At what biaxial strain in the (001) plane does the volume per atom of NaVS2 (C2/m) reach 18.003 Å³, within 0.050 Å³? Calculations with MACE-MPA-0 in MACE answer this. The choice of setting is limited to 0, +1.5, +3 and +4.5 %.

Start at +3 %. This gives 18.630 Å³. The result is too high, and stretching a crystal usually gives it more volume. So +1.5 % is the next setting. It yields 18.325 Å³.

A linear estimate from the last two points gives about −0.1 %. We run the closest available setting, 0 %, and get 18.005 Å³. This is within the tolerance. The search ends.